The biaxial strain in the (0001) plane required for a prescribed strain normal to the plane in Cd4Te3Se (P3m1)

At which biaxial strain in the (0001) plane does Cd4Te3Se (P3m1) attain a strain normal to the plane of -1.478 % within 0.200 %? I address this question with bond-order in LAMMPS 22 Jul 2025. Calculations were feasible at -2, -1, +1 and +2 % and at no other setting.

The initial run at -1 % gives a value of 0.772 %.

At this point my result was too high. It is known that a crystal that is stretched in a plane usually gets thinner across it, so the next setting I chose was +1 %, and it yielded -0.718 %.

Following a straight line through the last two runs, the target should lie near +2.0 %. The nearest available setting, +2 %, gives -1.445 %.

This is close enough to -1.478 % to meet the tolerance, and I stopped there.